The task is to find the biaxial strain in the (0001) plane that gives AlIn6Sb7 (R3) a density of 5.23 g/cm³. The result may differ from the target by 0.01 g/cm³. Each run uses PET-OMat-S in UPET 0.3.1. Runs can be carried out at -3.6, -2.4, -1.2 and 0 % and at no other settings.

The first run is at -3.6 %. It gives 5.51 g/cm³. The last value was too high. It is known that stretching a crystal usually lowers its density. We therefore try -2.4 %. With this setting the result is 5.42 g/cm³. A linear estimate from the last two runs puts the target near +0.1 %. The closest setting that can be used is 0 %. The run there gives 5.23 g/cm³. The result lies within the tolerance. The search took three runs in total.